The aim here is to find the biaxial strain in the (11-20) plane at which the volume per atom of GaN (wurtzite) reaches 11.47 Å³, within 0.05 Å³. The calculations use PET-MAD-S 1.6 in UPET. Only the settings -1.5, 0, +1.5 and +3 % were available for the calculations.

Our first run is at 0 %, and it comes out at 11.37 Å³.

The value so far is too low. Since stretching a crystal usually gives it more volume, the next setting should lie on the side that corrects this, so we try +1.5 %, which gives 11.61 Å³.

Between the neighbouring settings 0 % and +1.5 %, the result passes from one side of 11.47 Å³ to the other, yet neither value is within the tolerance. We therefore keep 0 %, which gives 11.37 Å³. A straight line through the two results suggests that the target would be met at about +0.6 %.